### Which biaxial strain in the (0001) plane brings LiTi2BiO6 (R3) to the set band gap

The question is at which biaxial strain in the (0001) plane the band gap of LiTi2BiO6 (R3) comes to 4.06 eV, within 0.01 eV. It is settled by HSE06 calculations run in VASP. Geometries come from an earlier relaxation with r2SCAN. Possible settings: -2, -1, 0, +1 and +2 % only.

Run one is at 0 % and gives 4.00 eV. This falls short, and the right direction is not yet known. A second run at +2 % gives 4.08 eV.

The results at 0 % and +2 % bracket the target. A run at +1 %, in between, gives 4.06 eV. This is within the tolerance, so the search ends.